## Selecting among crystals of space group Imm2 by band gap

The search covers 9 crystals of space group Imm2 for a band gap of 1.432 eV ± 0.100 eV. Each candidate is calculated separately with PBE in CP2K. Crystal structures were relaxed beforehand with PBEsol.

Known mean atomic mass for all candidates is listed below.

```
candidate      mean atomic mass (u)
SrZrAl2O6                      32.9
ScIn2SbTe3Se3                 101.6
Al2GaAs2P                      50.8
YScInN3                        48.5
YScGaN3                        40.9
ZrSi3Ge5Pb                     74.6
YScAlN3                        33.8
SrSc2TiO6                      32.1
Si9Ge                          32.5
```

In earlier results for crystals of space group Imm2, the mean atomic mass and the band gap mostly move in opposite directions. A candidate with a higher mean atomic mass is therefore expected to have a smaller band gap.

First run: ZrSi3Ge5Pb, giving 0.000 eV. To raise the value, Al2GaAs2P (mean atomic mass 50.8 u, so lower) is tried: 1.479 eV. The target is met within the tolerance, and this crystal ends the search.